The aim here is to find the biaxial strain in the (001) plane at which GaAlP2 (P-4m2) attains a band gap of 2.341 eV, to within 0.008 eV. The answer comes from calculations with HSE06, run in PySCF 2.15.1. The crystal structures used here had previously been relaxed with PBE. Within this study, a crystal can be computed at 0, +0.5, +1 and +1.5 % only.

The search begins at +1 %, where the result is 2.237 eV. Too low, then, though one run cannot tell which way to adjust. A second run at +0.5 % produces 2.298 eV. A linear estimate from the two most recent results points to roughly +0.15 %. The closest setting that can be used is 0 %, and it yields 2.337 eV. With this result inside the tolerance, the search is complete after three runs.